To find at which share of Se replaced by S the volume per atom of Ga2Se5 (C2/m) comes to 23.507 Å³, within 0.200 Å³, we ran calculations with rVV10 in the unnamed plane-wave code. The available settings are limited to 0, 40, 60, 80 and 100 %, and no runs are possible between or beyond them.

We start at 0 %, which gives 25.772 Å³. The starting setting sat at the edge of what is available, and the value it produced is too high. That leaves only settings on one side. Running 40 % next gives 24.277 Å³.

A straight line through the last two runs reaches the target at about 61 %. The nearest available setting is 60 %, which gives 23.487 Å³. With this result inside the tolerance, the search for 23.507 Å³ is complete after three runs.